I want to know at which biaxial strain in the (001) plane the volume per atom of BaSrHfTiO6 (F-43m) comes to 12.889 Å³, within 0.020 Å³. To find out, I run PBEsol calculations in GPAW. The settings at which I am able to carry out runs are -2.4, -1.6, -0.8 and 0 %.

The first run, at 0 %, gives 13.183 Å³. My result is too high at this point. Since stretching a crystal usually gives it more volume, the next setting should be −1.6 %. It gives 12.885 Å³. That is close enough to the target of 12.889 Å³, and I stop after two runs.